Which of the crystals that contain indium reaches the wanted band gap?

Our aim is a crystal with a band gap of 1.8 eV, within 0.1 eV, among 14 crystals that contain indium. We calculate candidates one after the other with WC in Quantum ESPRESSO 7.5. Before these calculations, PBEsol relaxes all crystal structures. We already know the mean atomic mass of all candidates, as the following table shows.

| candidate | structure | mean atomic mass (u) |
|---|---|---|
| GaInP2 | P-4m2 | 61.6 |
| Sc3In2N5 | C2/m | 43.5 |
| In2CuAu | P3m1 | 122.5 |
| GaInSbP | R3m | 84.3 |
| GaInCu2O4 | P-3m1 | 47.0 |
| GaIn2P3 | P3m1 | 65.4 |
| InTlS2 | R-3m | 95.8 |
| AlInAs2 | R3m | 72.9 |
| ScInN2 | P3m1 | 46.9 |
| MgZnIn4O8 | F-43m | 48.4 |
| ScAl2InO6 | R3 | 31.0 |
| GaIn4N5 | R-3m | 59.9 |
| ScAlGaInN4 | Pm | 39.1 |
| Ga3InN4 | P-4m2 | 47.5 |

The choice follows a trend from earlier results for crystals that contain indium: where the mean atomic mass is higher, the band gap is mostly smaller. The first candidate is GaInP2, and its band gap comes out at 0.9 eV. Too low. We therefore turn to Sc3In2N5, whose mean atomic mass is lower at 43.5 u, and obtain 1.6 eV. The linear estimate through the last two points is a mean atomic mass of 38.3 u. The nearest candidate still open is ScAlGaInN4, with 39.1 u. The result is 1.8 eV. This is the crystal in question, and the search ends after three runs.